The task was to find, by calculation with mBEEF in VASP, the pressure at which Sn3Te2Se (I4/mmm) has a density of 6.618 g/cm³ within 0.030 g/cm³. Keep in mind that we can run it at 0, 1, 2, 3 and 4 GPa, and at no other setting.

The first setting tried was 3 GPa, and it gave 6.715 g/cm³. The value so far is too high. Since pressure raises the density, the next setting belongs on the side that corrects this, so I tried 1 GPa, which gives 6.450 g/cm³.

A straight line through the last two runs reaches the target at about 2.3 GPa. The nearest setting available is 2 GPa, which gave 6.597 g/cm³. This result is close enough to 6.618 g/cm³, so no further runs are needed. The search took three runs in total.